**Finding the biaxial strain in the (001) plane that gives Zn3Cd3SeS5 (Cm) a desired mean nearest-neighbour distance**

At which biaxial strain in the (001) plane does the mean nearest-neighbour distance of Zn3Cd3SeS5 (Cm) come to 2.389 Å, within a tolerance of 0.001 Å? To answer this, a series of PBEsol calculations was run in GPAW. Calculations are available only at -0.5, 0, +0.5 and +1 %, so the answer can be given only in terms of these settings.

The first setting tried is 0 %, which gives 2.380 Å.

The present value is too low. Given that stretching a crystal usually moves its atoms apart, the appropriate step is towards +0.5 %, and the run at that setting returned 2.385 Å.

Drawing a straight line through the two most recent runs places the target at roughly +0.90 %, so the next run is made at the nearest available setting, +1 %, and gives 2.389 Å.

This falls within the tolerance around the target of 2.389 Å, so the search closes after three runs.

Taken together, the runs of this section appear in the following table in chronological order.

| strain (%) | mean nearest-neighbour distance (Å) |
|---|---|
| 0 | 2.380 |
| 0.5 | 2.385 |
| 1 | 2.389 |